## A search among crystals that contain aluminium for a target band gap

Calculations with r2SCAN in Quantum ESPRESSO 7.5 are used to find, among 9 crystals that contain aluminium, a crystal with a band gap of 1.9 eV, within 0.2 eV. The candidates are treated one at a time. Prior to these calculations, the crystal structures were relaxed with PBE. The table below gives the mean atomic mass of the candidates, known before the search begins.

| candidate | structure | mean atomic mass (u) |
|---|---|---|
| YScAl2O6 | R32 | 28.38 |
| AlN | rock salt | 20.49 |
| TiAlCo2 | P4/mmm | 48.18 |
| Sc5AlN6 | P31m | 27.98 |
| TaAlCo2 | P4/mmm | 81.45 |
| AlCu | P4/mmm | 45.26 |
| NbAlCoNi | P4mm | 59.38 |
| YAlO3 | R32 | 32.78 |
| LaAlO3 | I4/mcm | 42.78 |

For crystals that contain aluminium, previous results suggest that the mean atomic mass and the band gap tend to move in opposite directions: those with a higher mean atomic mass mostly have a smaller band gap. This serves as a guide in the present search. For AlCu, the first crystal considered, the band gap comes out as 0.0 eV. Since the result falls short of the target, the next candidate is chosen with a lower mean atomic mass. This is YScAl2O6, with a mean atomic mass of 28.38 u, and its calculation yields 4.6 eV. A straight line through the last two results places the target at a mean atomic mass of about 38.29 u. Of the remaining candidates, LaAlO3 comes nearest, with 42.78 u, and it gives 4.0 eV. The search ends here without success. On the basis of the results so far and the rule that directed the search, the wanted crystal would have a mean atomic mass between 42.78 u and 45.26 u. Among the candidates not yet tried, none lies in this interval. The closest value reached was AlCu's, 0.0 eV.